Which biaxial strain in the (0001) plane gives Ba2SrZr2SnO9 (P3m1) the volume per atom I want

I wanted the biaxial strain in the (0001) plane at which Ba2SrZr2SnO9 (P3m1) has a volume per atom of 14.44 Å³, to within 0.04 Å³. To find it, I ran PBE in VASP. I have -2, -1, 0, +1 and +2 % to choose from when setting up runs, and nothing in between.

Starting at 0 %, I get 14.78 Å³. The result so far is too high. Since stretching a crystal usually gives it more volume, I moved to -1 %, which gives 14.59 Å³. Drawing a straight line through the last two results puts the target near -1.8 %. So next is -2 %, giving 14.41 Å³. That is within the tolerance, so the search ends here.